Density of WSi2 (I4/mmm) as a function of biaxial strain in the (001) plane

The question is which biaxial strain in the (001) plane brings the density of WSi2 (I4/mmm) to 9.631 g/cm³, within 0.009 g/cm³. It is answered by SevenNet-0 calculations carried out with SevenNet 0.13.0. Runs are available at -0.5, 0, +0.5 and +1 % and at no intermediate or further settings.

The run at 0 % is the first and gives 9.696 g/cm³. Because stretching a crystal usually lowers its density, a value that is too high indicates which side to search. The next setting was +0.5 %, and the result was 9.633 g/cm³. Since this is close enough to 9.631 g/cm³, the search is complete.